The mean nearest-neighbour distance of NiRuGe2 (Pmn2_1) depends on the pressure, and the task is to find the setting at which it equals 2.3600 Å within 0.0030 Å. All calculations use PBEsol in VASP. For this question, the available settings are 0, 5, 10 and 15 GPa. Runs at any setting in between cannot be made.

Starting at 10 GPa, the calculation returns 2.3654 Å. Pressure usually brings the atoms closer together, as is known from physics. With the current value too high, this fixes the side on which the next setting lies, and 15 GPa was therefore run. Its result was 2.3508 Å. Between the neighbouring settings 10 GPa and 15 GPa, the result passes through the target of 2.3600 Å, but neither setting itself lies within the tolerance. A straight line between their results suggests the target would be reached at about 11.8 GPa. The closest actual result is that of 10 GPa, namely 2.3654 Å.